Worked example: which of the crystals that contain iridium has the wanted formation energy

We are given 10 crystals that contain iridium. We look for one whose formation energy equals -0.3063 eV/atom to within 0.0400 eV/atom. Each candidate is calculated separately with PBEsol in the unnamed plane-wave code.

Before starting, we collect the mean nearest-neighbour distance of each candidate. These results come from earlier calculations and appear in the table below.

| candidate | mean nearest-neighbour distance (Å) |
|---|---|
| CuIr3 (P-6m2) | 2.6465 |
| Ni3Pd2Ir3Si8 (Cm) | 2.3421 |
| TaIr3 (Cu3Au type) | 2.7458 |
| Ta3IrSi4 (Pm) | 2.4977 |
| AlIr7 (I4/mmm) | 2.6898 |
| Sr3Ir2S7 (C2/m) | 2.5146 |
| Al2CuIr (Cmme) | 2.5394 |
| TaIr2Mo5 (P-4m2) | 2.5507 |
| InIrO4 (I4_1md) | 1.9539 |
| Ir4SiGe3 (R3) | 2.5228 |

Among crystals that contain iridium, a larger mean nearest-neighbour distance mostly goes with a higher formation energy. This is known from earlier results. It helps us choose the next candidate. A first calculation for AlIr7 yields a formation energy of -0.1772 eV/atom. Too high. Next comes TaIr2Mo5, with a smaller mean nearest-neighbour distance of 2.5507 Å. It yields -0.1738 eV/atom. For TaIr2Mo5, the value went the wrong way. So the mean nearest-neighbour distance does not fully determine the outcome. The search goes on. We are above the target. We therefore move to a smaller mean nearest-neighbour distance. The candidate Ta3IrSi4 has 2.4977 Å and gives -0.4028 eV/atom. The linear estimate gives a mean nearest-neighbour distance of 2.5200 Å. The best match left is Ir4SiGe3, at 2.5228 Å. The calculation gives -0.2942 eV/atom. The result agrees with the target -0.3063 eV/atom within the tolerance. The search ends with this crystal after four runs.